The question is this. At what biaxial strain in the (010) plane does the mean nearest-neighbour distance of Y3BiSe2O4 (Amm2) reach 2.4323 Å, within 0.0008 Å? We answer it with r2SCAN+rVV10 calculations in VASP. Only a fixed set of settings is allowed: -1, -0.5, 0, +0.5 and +1 %.

A first calculation at 0 % gives 2.4262 Å. The result so far is too low. Physics gives a guide here: stretching a crystal usually moves its atoms apart. Following it, we choose +1 % and obtain 2.4324 Å.

This meets the target of 2.4323 Å. We stop here. An interpolation between the runs puts the exact value of 2.4323 Å at roughly +0.984 %.